The task is to find the strain along [0001] under uniaxial stress that brings the effective hole mass of LuSc2AlO6 (P-6m2) to 1.14 mₑ, within 0.01 mₑ, with PBEsol calculations in VASP. No settings other than -3, -1.5, 0 and +1.5 % were accessible to the calculations.

At -1.5 %, the first run yields 1.24 mₑ. This is too high, and a single run does not show which way to go, so a second run is made at -3 %. It gives 1.36 mₑ.

Drawn through the last two runs, a straight line meets the target at about -0.2 %. The next run is at 0 %, the nearest setting, and gives 1.14 mₑ. This falls within the tolerance, which concludes the search.